Reaching a chosen film height in GeSb2Se4 (single layer) by adjusting the biaxial strain in its plane

We determine the biaxial strain in its plane at which the film height of GeSb2Se4 (single layer) reaches 10.267 Å within 0.030 Å, using rev-vdW-DF2 calculations in VASP. Within this study, simulations are restricted to 0, +1.2, +2.4 and +4.8 %.

We start at 0 % and obtain 10.528 Å. Here the first setting, taken from one end of the range, gave too high a result. Consequently, the search moves to +2.4 %, which gives 10.265 Å. Agreement with the target of 10.267 Å is within the tolerance, which concludes the search after two runs.